The biaxial strain in the (0001) plane at which HgGeS (P3m1) reaches a given volume per atom

The runs below search for the biaxial strain in the (0001) plane that gives HgGeS (P3m1) a volume per atom of 24.9 Å³, allowing 0.1 Å³ either way. They were done with optB86b-vdW in VASP. The data set contains runs for -2.4, -1.2, 0, +1.2 and +2.4 %, and for no other settings.

At 0 %, the first calculation gives 25.5 Å³. Because stretching a crystal usually gives it more volume, a value that is too high tells us which side to search next. The next setting is -2.4 %, with a result of 24.9 Å³. This is within the tolerance, and the search ends after two runs.